Finding the biaxial strain in the (100) plane at which VCoO4 (Cmmm) reaches the wanted density

The task is to find the biaxial strain in the (100) plane giving VCoO4 (Cmmm) a density of 5.28 g/cm³, to within 0.02 g/cm³. Runs are done with PBEsol in VASP 6.6.1. Runs are possible only at -2, -1, 0, +1 and +2 %.

At 0 %, the first run gives 5.36 g/cm³.

So far the result is too high, and stretching a crystal usually lowers its density. The search therefore moves to +1 %, giving 5.27 g/cm³.

5.27 g/cm³ at +1 % meets the target of 5.28 g/cm³. Total: two runs.

Between the runs, linear interpolation places exactly 5.28 g/cm³ at about +0.89 %.